Finding the biaxial strain in the (001) plane that gives CdHgTeS (Pmm2) a chosen strain normal to the plane

The question is at which biaxial strain in the (001) plane the strain normal to the plane of CdHgTeS (Pmm2) reaches −1.577 %. A tolerance of 0.100 % is allowed. Calculations with PET-MAD-S 1.6 in UPET answer it. We can run the calculation at -1, -0.5, +0.5 and +1 %, and at no other setting.

The search begins at +0.5 %. This gives −0.753 %.

The value so far is too high. We know that a crystal that is stretched in a plane usually gets thinner across it. The next setting is therefore +1 %. It gives −1.529 %.

That lies within the tolerance. The search took two runs.